Setting the distance to the site's neighbours of ScAl3N4 (Pm) through adjustment of the share of N replaced by Si

This section determines, by MACE-MPA-0 calculations in MACE, the share of N replaced by Si that brings the distance to the site's neighbours of ScAl3N4 (Pm) to 2.3585 Å with a tolerance of 0.0200 Å. Runs may be carried out at 0, 6.25, 12.5 and 25 %, and at no other settings.

Starting at 0 % yields 1.9519 Å. The first run was made at one end of the range of settings, and its value came out too low. Only settings on one side of it therefore remain, so 12.5 % was run next, giving 2.3184 Å. The last step went the right way but not far enough, so the next run is at 25 %, further on. It gives 2.4297 Å. Between the adjacent settings 12.5 % and 25 % the result crosses 2.3585 Å, but neither result is within tolerance, so no available setting qualifies. The closest is 12.5 % (2.3184 Å). Interpolating linearly between them gives an estimate of about 17.0 %.

The following table sets out all of the runs above, in the order in which they were performed.

```
share replaced (%),mean distance to neighbours (Å)
0,1.9519
12.5,2.3184
25,2.4297
```